Calculations with PBEsol in VASP were used to find the share of Al replaced by B at which the lattice parameter a of AlGaAsN (P3m1) is 3.5689 Å, within 0.0100 Å. The setting can only take the values 0, 25, 75 and 100 %.

At 25 % the result is 3.5152 Å. That is too low, and one run does not show which direction helps, so I ran 75 % as well: 3.3651 Å. From a linear estimate the target lies at about 7 %, so next is 0 %, the closest available. It gives 3.5637 Å. That is within the tolerance of the target, so the search stops here after three runs.